We want to find the share of Se replaced by S that brings the band gap of CdPbTeSe (R3m) to 0.30 eV, give or take 0.01 eV, using RPBE in SIESTA. Runs can be done at 0, 33.3, 66.7 and 100 %, but not at any setting in between or beyond.

The first run, at 100 %, gives 0.45 eV. Starting at one end of the range gave a value above what we want. From here the search can only go one way, so we try 66.7 %. The result is 0.40 eV. From a straight line through the two latest results, the target should be reached at about 0 %. Running at 0 %, the nearest option, gives 0.31 eV. This lies within the tolerance, and we stop here after three runs.